For La2Ti3NiO10 (I-4m2), the question is at which biaxial strain in the (110) plane the mean nearest-neighbour distance reaches 1.965 Å, within 0.001 Å. Calculations with PBEsol in VASP answer it one run at a time. Only the following settings can be computed: -1.5, 0, +1.5 and +3 %.

We begin at +1.5 %, which gives 1.980 Å. The value so far is too high. Since stretching a crystal usually moves its atoms apart, the next setting to try is 0 %, on the side this points to. It gives 1.972 Å. Following a straight line through the latest two runs leads to roughly -1.3 %. At -1.5 %, the closest setting, the value is 1.965 Å. This result is within the tolerance, which brings the search to an end.